This search asks which of 11 crystals that contain cerium reaches a volume per atom of 12.507 Å³, within 0.700 Å³. The volume per atom is computed for a single candidate at each step, with PBEsol in VASP. Below, each candidate is listed with its mean atomic mass, which we already know.

| candidate | structure | mean atomic mass (u) |
|---|---|---|
| KCeRu2O6 | P4/mmm | 47.7 |
| Ce2AsN | P3m1 | 92.3 |
| CeO2 | fluorite | 57.4 |
| Ce2AlRuO6 | P4/mmm | 50.4 |
| CeCu2BiSe2O2 | P4mm | 83.3 |
| CeTl3F6 | Fm-3m | 86.7 |
| CeAgSn | P6_3mc | 122.2 |
| RbCeSeO | Pmm2 | 80.1 |
| Ba2CeMoSe6 | P4/mmm | 98.5 |
| Ce3HfO8 | P4/mmm | 60.6 |
| LaCeH4 | R-3m | 47.2 |

Earlier results give us a hint for crystals that contain cerium. Those whose mean atomic mass is higher mostly have a volume per atom that is larger, so we pick candidates with that in mind.

First up is CeAgSn. Its volume per atom is 24.090 Å³. We need to come down, so we try a lower mean atomic mass: CeCu2BiSe2O2 at 83.3 u, which gives 16.769 Å³. The last two results, joined by a straight line, call for a mean atomic mass of about 60.7 u. We take Ce3HfO8, the nearest remaining match at 60.6 u, and get 12.435 Å³. That meets the target of 12.507 Å³, and this crystal is the one we were after.